At which thickness of a film with (100) faces does the electron affinity of HfO2 (P4_2/nmc) come to 1.785 eV, within 0.020 eV? We answer this with r2SCAN calculations in VASP. Runs are possible only at 3.5, 5.3, 7.1 and 8.8 Å.

Starting at 3.5 Å gives 1.964 eV. Since the first run, at an extreme setting, came out too high, settings on only one side are left. Next: 5.3 Å, giving 1.825 eV. The last step moved toward the target without reaching it. At 7.1 Å, further on, the result is 1.785 eV. This is within tolerance of the target, so the search ends.